Finding the biaxial strain in the (100) plane that gives LaYNb2O8 (P2) a chosen density

My aim was to find the biaxial strain in the (100) plane for which the density of LaYNb2O8 (P2) comes to 5.927 g/cm³ with an accuracy of 0.008 g/cm³. I did this with PBEsol in VASP 6.6.1. I could only run the calculations at -0.75, 0, +0.75 and +1.5 %.

I started at 0 % and got 5.876 g/cm³.

Because stretching a crystal usually lowers its density, and my value was too low, I tried −0.75 % next and obtained 5.931 g/cm³. That is close enough to the target of 5.927 g/cm³, and the search ended after two runs.